To find the pressure at which CsRbPtCl6 (F-43m) had an effective hole mass of 2.575 mₑ, within 0.030 mₑ, a series of PBEsol calculations was run in VASP 6.6.1. Only the settings 0, 2, 4 and 8 GPa were available for the runs.

At 0 GPa, the first run gave 2.911 mₑ. At the outermost setting the value was too high. This left the settings on one side only, and of these 2 GPa was taken next. It gave 2.572 mₑ. This was within the tolerance, and the search ended there.